Which strain along [001] under uniaxial stress gives the target volume per atom in MgSc4ZnO8 (F-43m)

Which strain along [001] under uniaxial stress gives MgSc4ZnO8 (F-43m) a volume per atom of 11.759 Å³, within 0.009 Å³? This is found by calculation, with PBEsol in VASP. Runs are possible only at -2.4, -1.2, 0, +1.2 and +2.4 %.

At −1.2 %, the first calculation gives 11.799 Å³. So far the result is too high. It is known that stretching a crystal usually gives it more volume. The search therefore moves to −2.4 %, which gives 11.753 Å³. This lies close enough to the target of 11.759 Å³, and the search stops after two runs.